**SiSnC3 (R3m): control of the volume per atom by variation of the pressure**

Calculations with LDA, performed in CP2K, are used to find the pressure that brings the volume per atom of SiSnC3 (R3m) to 10.86 Å³ within 0.03 Å³. Only the settings 0, 4, 8 and 12 GPa could be sampled in the runs.

At 0 GPa, a value of 11.29 Å³ is obtained. The last value was found to be too high. This points to the side of 4 GPa, because pressure lowers the volume per atom, and a value of 11.07 Å³ was obtained with that setting. A straight line through the last two results reaches the target at about 7.8 GPa. The nearest available setting, 8 GPa, gives 10.87 Å³. The target value, 10.86 Å³, is thus reached within the tolerance, and the search was stopped.